## A prescribed volume per atom for Si (P6_3/mmc) and the strain along [11-20] under uniaxial stress required to reach it

The following question is considered: at which strain along [11-20] under uniaxial stress is a volume per atom of 20.157 Å³ obtained for Si (P6_3/mmc), within 0.009 Å³? It is answered by calculations with MS2 in GPAW. The settings open to calculation are restricted to 0, +0.5, +1 and +1.5 %.

At +1.5 %, the first run yields 20.278 Å³. Because the current result is too high and stretching a crystal usually gives it more volume, the search proceeds to +0.5 %. The value found there is 20.154 Å³. This value lies within the tolerance of the target, so the search is concluded after two runs.